# Identifying, among crystals that contain indium, a crystal with a specified volume per atom

Which of 11 crystals that contain indium has a volume per atom of 25.18 Å³, to within 0.30 Å³? To answer this, the volume per atom is calculated with r2SCAN+D3(BJ) in GPAW 26.7.0 for one candidate at a time. The following table lists the candidates together with their known mean atomic mass.

\begin{tabular}{lrr}
\hline
candidate & structure & mean atomic mass (u) \\
\hline
In2PTe & Imma & 97 \\
GaInBP3 & P3m1 & 48 \\
AlInSbAs & R3m & 85 \\
AlInTe2 & P-6m2 & 99 \\
Ga4In4Se7S & P3m1 & 83 \\
GaIn2Sb2As & P3m1 & 103 \\
Ga3InTe4 & P3m1 & 104 \\
AlIn2Sb3 & P3m1 & 104 \\
GaIn3TeSe3 & Pm & 97 \\
Ga7InSe8 & P3m1 & 77 \\
In2AsP & P-4m2 & 84 \\
\hline
\end{tabular}

Earlier results for crystals that contain indium show that those with a higher mean atomic mass mostly have a larger volume per atom, and this guides the choice of candidates. GaIn3TeSe3 is calculated first and gives 29.53 Å³. To lower the result, the search moves to a lower mean atomic mass, selecting Ga7InSe8 (77 u). The value obtained is 25.14 Å³. This identifies the crystal sought, and the search concludes after two runs.